### Choosing the strain along [001] under uniaxial stress at which ZnCd4Se5 (I-4m2) attains a required volume per atom

For ZnCd4Se5 (I-4m2), which strain along [001] under uniaxial stress gives a volume per atom of 28.53 Å³, within 0.01 Å³? We answer this with calculations in UPET 0.3.1, using PET-OMat-S. A run may be requested at -0.8, 0, +0.8 and +1.6 %, but not at any other setting.

We begin at 0 %, which gives 28.56 Å³. So far the result is too high. Given that stretching a crystal usually gives it more volume, the setting on the side indicated is −0.8 %, and it yields 28.52 Å³. That meets the target: at −0.8 % the result is 28.52 Å³, found after two runs.